For Cd2AsCl (R-3m), the pressure is sought at which the mean nearest-neighbour distance equals 2.77 Å to within 0.01 Å. The calculations employ PBE and were run in GPAW. Runs are possible at 0, 2, 4 and 6 GPa and at no other settings.

The initial run was made at 0 GPa and produced 2.83 Å. Because pressure usually brings the atoms closer together, a value that is too high indicates which side of the range to pursue. The run at 2 GPa was chosen on that basis and yields 2.80 Å.

A straight line through the last two runs reaches the target at about 4.0 GPa. The nearest available setting is 4 GPa, which gave 2.77 Å. The search is therefore complete, having required three runs in total.

The runs described above are listed below in the order in which they were carried out.

| pressure (GPa) | mean nearest-neighbour distance (Å) |
|---|---|
| 0 | 2.83 |
| 2 | 2.80 |
| 4 | 2.77 |